Density of MnFeCo2Ni4 (Pmm2) as a function of biaxial strain in the (001) plane

Problem: find the biaxial strain in the (001) plane at which the density of MnFeCo2Ni4 (Pmm2) reaches 8.435 g/cm³ within 0.008 g/cm³. The density is calculated with MEAM in LAMMPS 22 Jul 2025. The set of permitted settings is restricted to 0, +0.75, +1.5 and +2.25 %.

Run 1: at 0 %, result 8.549 g/cm³. The setting +0.75 % is chosen next, since the value so far is too high and stretching a crystal usually lowers its density. The calculation at +0.75 % gives 8.491 g/cm³. A straight line through the two most recent runs puts the target at roughly +1.47 %. The next run uses +1.5 %, the closest possible setting, and yields 8.435 g/cm³. The tolerance is met, and no further runs are needed. The search took three runs.